### Searching crystals that contain vanadium for a wanted shear modulus

Using MACE-MPA-0 in MACE, we calculate the shear modulus of 10 crystals that contain vanadium one by one until we find a shear modulus of 91.04 GPa within 2.00 GPa.

From earlier calculations we have the following values of volume per atom for the candidates.

| candidate | structure | volume per atom (Å³) |
|---|---|---|
| Zr3V2N5 | Immm | 11.1 |
| HfV2Si3C6 | P31m | 11.6 |
| TiVSi2 | P4/mmm | 15.0 |
| HfV3O8 | Immm | 11.0 |
| NbVCN | Pm | 10.3 |
| Ta2V2WC5 | R-3m | 10.2 |
| V3Ni8Mo | C2/m | 11.7 |
| V3WSi8 | Immm | 13.0 |
| Hf3V2N5 | Immm | 10.8 |
| ZrTiV2N4 | P2/m | 9.7 |

Previous results for crystals that contain vanadium indicate that the shear modulus is mostly lower when the volume per atom is larger. That helps us choose among the candidates. For NbVCN, the first crystal we calculate, the shear modulus is 107.78 GPa. The value exceeds the target. Next is Zr3V2N5, with a larger volume per atom, namely 11.1 Å³. The calculation gives 109.05 GPa. The result for Zr3V2N5 moved away from the target, against the rule of thumb. So the volume per atom is not all that counts, and we continue the search. We are above the target, which points to a larger volume per atom. The next candidate is V3Ni8Mo, with a volume per atom of 11.7 Å³, and it gives 92.18 GPa. So this is the crystal we were looking for.